The question is at which biaxial strain in the (0001) plane the band gap of GaInS2 (R3m) reaches 0.77 eV, within 0.04 eV. Calculations with PBE+D3(BJ) in VASP answer it. Values can be obtained at -2, -1, 0, +1 and +2 %, but not in between.

The first setting is 0 %. It gives 0.96 eV. This is too high. One run does not show which way to go. So a second run is made at -2 %. It gives 1.38 eV. A straight line through the last two runs reaches the target at about +0.9 %. The nearest setting available is +1 %. It gives 0.76 eV. With this, the target is reached. Three runs were needed in total.